### Control of volume per atom in NbVN2 (P-6) by biaxial strain in the (0001) plane

We seek the biaxial strain in the (0001) plane for which the calculated volume per atom of NbVN2 (P-6) equals 10.410 Å³ within 0.050 Å³. All runs use PET-OMat-S in UPET 0.3.1. The setting can take only the values -3, -1.5, 0, +1.5 and +3 %, and each run uses one of these.

A first calculation at 0 % gives 9.913 Å³. Result so far: too low. Physical basis for the next step: stretching a crystal usually gives it more volume. Next setting: +1.5 %, giving 10.156 Å³. A straight line through the last two points puts the target near +3.1 %. We run at +3 %, the nearest available setting, and obtain 10.410 Å³. This meets the target of 10.410 Å³ within the tolerance. The search is complete.

The table below lists all runs described above, in the order in which they were made.

```
strain (%)  volume per atom (Å³)
0                          9.913
1.5                       10.156
3                         10.410
```